**Selecting a candidate by ionisation energy from films that contain chlorine**

Using VASP 6.6.1 with LAK, 9 films that contain chlorine are screened one at a time for an ionisation energy of 7.3 eV, within 0.1 eV. The crystal structures had been relaxed with r2SCAN before these calculations.

From earlier calculations, the band gap of each candidate is:

| candidate | crystal structure | film | band gap (eV) |
|---|---|---|---|
| CaCl2(010) | Pnnm | 19.2 Å | 5.890 |
| BaCl2(001) | Pnma | 9.4 Å | 6.003 |
| Rb2TeCl6(111) | Fm-3m | 18.3 Å | 2.928 |
| KClO3(11-20) | R3m | 11.4 Å | 5.955 |
| Ba2TlPCl2(11-20) | P-6m2 | 8.9 Å | 0.642 |
| LiCl(110) | rock salt | 8.9 Å | 5.687 |
| Cs3BrCl2(11-20) | P-3m1 | 9.9 Å | 4.428 |
| BaCSNCl(010) | P2_1/m | 4.6 Å | 4.641 |
| YClO(100) | P4/nmm | 9.7 Å | 4.787 |

For films that contain chlorine, earlier results link a larger band gap to a higher ionisation energy in most cases. The choice of candidates follows that trend.

YClO(100) was calculated first and gives 6.3 eV. That is too low, so a crystal with a larger band gap is next: KClO3(11-20), with a band gap of 5.955 eV. It gives 6.9 eV. Too low. Moving to a larger band gap, the next candidate is BaCl2(001) (6.003 eV), which gives 7.3 eV. Target of 7.3 eV met. This crystal is the one the search was after.